Biaxial strain in the (0001) plane needed for a given mean nearest-neighbour distance of MgZn2O3 (P3m1)

Which biaxial strain in the (0001) plane gives MgZn2O3 (P3m1) a mean nearest-neighbour distance of 1.9921 Å, within 0.0020 Å? Runs with PET-OMAD-S in UPET 0.3.1 are used to find it. Runs are available only at -1.5, 0, +1.5 and +3 %.

Run one is at 0 % and gives 1.9718 Å. So far the result is too low. Because stretching a crystal usually moves its atoms apart, the search moved to +3 %. That run gave 1.9931 Å. This is within the tolerance of the target, so the search stops.